We search among 9 crystals of space group Imm2 for one whose formation energy equals -1.31 eV/atom to within 0.08 eV/atom. Each candidate is calculated in turn, using PBE in the unnamed plane-wave code.

Before the search begins, it helps to recall the volume per atom of each candidate, which earlier calculations have already provided. These values are given in the following table.

```
candidate    volume per atom (Å³)
MnCoRu2                     12.85
ZnHg2S3                     24.39
HfTiNbO6                    10.33
ZrNb2Ru2N5                  10.63
Cd5Hg2Te6Se                 35.39
HfNbGeO6                    10.52
ZrHf2Ta2N5                  11.40
GaSbTeS2                    32.31
BaMnPbAs                    28.66
```

Since earlier results for crystals of space group Imm2 show that a larger volume per atom mostly goes with a higher formation energy, the volume per atom of each candidate serves as a guide in choosing which one to try.

For the first candidate, HfNbGeO6, the formation energy is found to be -2.29 eV/atom.

That result is too low, so a crystal with a larger volume per atom comes next: MnCoRu2, whose volume per atom is 12.85 Å³. It gives 0.17 eV/atom.

The linear estimate based on the two most recent results is a volume per atom of about 11.45 Å³. ZrHf2Ta2N5 comes closest among the remaining crystals, at 11.40 Å³, and gives -1.35 eV/atom.

With that, the search is over, since this crystal matches the target within the tolerance after three runs.